Control of minimum direct gap in MgAl2O4 (spinel) by biaxial strain in the (001) plane

This study identifies, by calculation, the biaxial strain in the (001) plane required for the minimum direct gap of MgAl2O4 (spinel) to equal 5.22 eV within 0.02 eV. All runs use LDA as implemented in CP2K 2026.2. The crystal structures had previously been relaxed with PBEsol. Runs are available exclusively at -4.5, -3, -1.5 and 0 %, and no intermediate settings were examined.

The first calculation, at -4.5 %, gives 5.47 eV. With the extreme setting yielding an excessive value in the first run, the remaining candidates all lie on a single side. The subsequent calculation at -3 % returns 5.35 eV.

The last two runs, joined by a straight line, indicate a setting of about -1.4 %. The nearest available choice is -1.5 %, returning 5.23 eV. This value meets the target within the tolerance, and no further calculations are required.